# Finding the pressure that gives ZnSe (zinc blende) a target maximum zone-centre phonon frequency without LO shift

I look for the pressure at which the maximum zone-centre phonon frequency without LO shift of ZnSe (zinc blende) comes to 217.97 cm⁻¹, within 0.40 cm⁻¹, using PBEsol in VASP 6.6.1. The available settings are 0, 0.5, 1 and 1.5 GPa, and I have no runs between them.

My first run is at 0 GPa and yields 209.70 cm⁻¹. The first run uses the setting at one end of the range and gives a value that is too low. Only settings on one side remain, so 1 GPa comes next. It gives 215.36 cm⁻¹. A linear estimate gives about 1.46 GPa. The nearest setting to that is 1.5 GPa, where the result is 218.10 cm⁻¹. This result is within the tolerance, which ends the search after three runs.